Calculations with rSCAN in VASP are used to find the biaxial strain in the (001) plane at which the mean nearest-neighbour distance of HfO2 (P4_2/nmc) equals 2.0604 Å to within 0.0010 Å. Within this work, runs are possible at 0, +1, +2 and +3 % and at no other settings.

At +2 %, the first run yields 2.0701 Å. It is known that stretching a crystal usually moves its atoms apart. With the present value too high, the next run therefore uses 0 %, which yields 2.0504 Å.

The last two runs, joined by a straight line, place the target at about +1.0 %. At +1 %, the nearest setting to that, the result is 2.0604 Å. Here the tolerance is met, and the search stops after three runs in total.